We seek the biaxial strain in the (001) plane for which the calculated density of SnO2 (rutile) equals 6.816 g/cm³ within 0.007 g/cm³. All runs use PET-MAD-S 1.6 in UPET 0.3.1. Calculations are available only at the following settings: 0, +0.5, +1 and +1.5 %.

The first run, at 0 %, gives 6.904 g/cm³. The current value is too high, and stretching a crystal usually lowers its density. Accordingly, +0.5 % is chosen next. It gives 6.859 g/cm³. A straight line through the last two points puts the target near +0.98 %. We run at +1 %, the nearest available setting, and obtain 6.813 g/cm³. This agrees with the target of 6.816 g/cm³ to within the tolerance, which ends the search after three runs.